**Matching a chosen elastic constant C13 within a set of crystals of three elements**

Goal of this workflow: among 14 crystals of three elements, find one whose elastic constant C13 is within 3.00 GPa of 79.27 GPa. The candidates are calculated one at a time in UPET 0.3.1 at the PET-MAD-S 1.6 level. Here is the volume per atom for each candidate, as found in earlier calculations.

| candidate | structure | volume per atom (Å³) |
|---|---|---|
| Ge2SnS3 | P-3m1 | 21.48 |
| HgPbBi2 | P3m1 | 39.95 |
| Li5AgCl6 | P-3m1 | 17.62 |
| V2In4O7 | P-3m1 | 17.63 |
| Ag4AsF | R-3m | 17.32 |
| TaVC | P3m1 | 12.37 |
| LaAl3Pt | I4mm | 20.41 |
| MoTeS6 | P4/mmm | 28.93 |
| WSiGe | P4/nmm | 14.21 |
| CdSiAs2 | R3m | 24.96 |
| YHfRu2 | P4/mmm | 18.33 |
| HgSnN2 | R3m | 16.34 |
| Be2PbP2 | P-3m1 | 17.10 |
| GaBiN2 | R-3m | 12.78 |

Earlier results for crystals of three elements show that those with a larger volume per atom mostly have a lower elastic constant C13. This guides which candidate to try next.

To begin, we calculate Ge2SnS3 and obtain 43.57 GPa. That is too low, so we move to a crystal with a smaller volume per atom: WSiGe, at 14.21 Å³. It gives 87.71 GPa. A linear estimate from the last two results points to a volume per atom of roughly 15.60 Å³. We take HgSnN2, at 16.34 Å³ the nearest one left, and obtain 77.41 GPa. Since the value is within the tolerance, this is the crystal the search was meant to find.